To establish the pressure that gives NiSi (Pmmn) a lattice parameter b of 3.260 Å (tolerance 0.001 Å), a series of PBE calculations was performed with VASP 6.6.1. Runs are available at 0, 4, 8 and 12 GPa and at no other settings.

We began at 0 GPa, which yielded 3.271 Å.

The next setting, 8 GPa, was selected on physical grounds: the value so far was too high, and pressure usually shortens the lattice parameters. This run gave 3.260 Å.

With this value inside the tolerance, the search was concluded.